One of 13 crystals of space group Cm is wanted whose effective electron mass is 0.577 mₑ within 0.020 mₑ. The effective electron mass comes from GLLB-SC runs in GPAW 26.7.0, one crystal per run. All crystal structures had been relaxed with PBE+D3(BJ) before these calculations. Earlier calculations give the following minimum direct gaps for the candidates.

| candidate | minimum direct gap (eV) |
|---|---|
| Mo4Te3S5 | 1.19 |
| W3Se2S4 | 1.82 |
| As4Se3S3 | 1.45 |
| Ga2TeSe | 1.30 |
| Cd3HgBr3Cl5 | 4.08 |
| As4P3Br3 | 0.86 |
| PtSn2Se4S2 | 1.21 |
| GaInTeSe | 0.76 |
| MgPbBr2Cl2 | 5.62 |
| W4TeS7 | 1.90 |
| Sb4Te4SeS | 0.48 |
| Bi3SbTe4Se2 | 0.67 |
| Bi2Sb2Te4SeS | 0.69 |

Guide for the choice: in earlier results for crystals of space group Cm, the effective electron mass was mostly larger where the minimum direct gap was larger.

Bi2Sb2Te4SeS comes first and gives 0.166 mₑ.

The result is below the target. We move to a larger minimum direct gap and take W4TeS7 (1.90 eV), which gives 0.553 mₑ.

Too low, so next comes a crystal with a larger minimum direct gap: Cd3HgBr3Cl5, at 4.08 eV. It gives 0.570 mₑ.

It meets the target 0.577 mₑ, and the search ends with this crystal.